Aim of this series: the share of Ba replaced by Ca giving BaPb2 (Pnma) a formation energy of -0.450 eV/atom within 0.004 eV/atom, found from runs with r2SCAN in the unnamed code. Only the settings 0, 12.5, 50, 87.5 and 100 % were available for runs.

The first run, at 0 %, gave -0.629 eV/atom. The first run had used a setting at one end of the range, and its result was too low. Only settings on one side were left, so 50 % came next. It gave -0.510 eV/atom. A linear estimate placed the target at about 75 %. The run was made at 87.5 % instead, as the nearest possible setting, and gave -0.451 eV/atom. The search ended here, since the result was inside the tolerance. Total: three runs.